## A search through crystals with the Heusler structure that contain tungsten for a given density of states near the Fermi level

This search aims to find which of 9 crystals with the Heusler structure that contain tungsten reaches a density of states near the Fermi level of 0.64 states/eV per atom, to within 0.03 states/eV per atom. The calculations use r2SCAN in VASP, one crystal after another. Each candidate's mean nearest-neighbour distance has been calculated before, and those values are collected below.

```
candidate,mean nearest-neighbour distance (Å)
AlOs2W,2.649
V2RuW,2.624
RuWSi2,2.579
V2FeW,2.568
TaFe2W,2.629
Ni2WSn,2.628
RuWMo2,2.711
RuWGe2,2.657
AlFe2W,2.520
```

For crystals with the Heusler structure that contain tungsten, previous calculations show that those with a larger mean nearest-neighbour distance usually also have a higher density of states near the Fermi level, and the search makes use of this trend. The calculation begins with V2RuW and returns 0.42 states/eV per atom. The result falls short, which calls for a crystal with a larger mean nearest-neighbour distance. The choice falls on AlOs2W, at 2.649 Å, and the calculation gives 0.65 states/eV per atom. That falls inside the tolerance, so this is the crystal the search set out to find.